The pressure is sought at which TiWO5 (I4mm) has a density of 4.36 g/cm³, to within 0.02 g/cm³. The density is calculated with PBE using VASP. Calculations are available only at the following settings: 0, 3, 6, 9 and 12 GPa.

A first calculation at 3 GPa gives 4.26 g/cm³.

It is known that pressure raises the density. As the value was too low, the search moved to 6 GPa, and the result was 4.36 g/cm³.

This is within the tolerance, and the search was stopped after two runs.